At which biaxial strain in the (0001) plane does the volume per atom of Si4Sn (R3m) reach 21.855 Å³, within 0.080 Å³? This is answered with PBEsol calculations in the unnamed code. Only the following settings can be run: -2.4, -1.2, 0, +1.2 and +2.4 %.

The first run, at 0 %, gives 22.617 Å³.
Current value: too high. Because stretching a crystal usually gives it more volume, the search moves toward −1.2 %. Result: 22.213 Å³.
Drawing a straight line through the last two points puts the target near −2.3 %. We run at −2.4 %, the closest setting, and get 21.825 Å³.
The result falls within the tolerance. No further runs are needed.